**Finding the pressure at which CuAg2Sn (Pmm2) reaches a target mean nearest-neighbour distance**

To answer at which pressure the mean nearest-neighbour distance of CuAg2Sn (Pmm2) reaches 2.838 Å within 0.006 Å, runs with PBE in VASP are carried out. Only the settings 0, 5, 10, 15 and 20 GPa were available for the runs.

First, 0 GPa is tried, giving 2.876 Å. It is known that pressure usually brings the atoms closer together. With the present value too high, the next run therefore uses 5 GPa, which yields 2.834 Å. With this value inside the tolerance, the search is complete after two runs.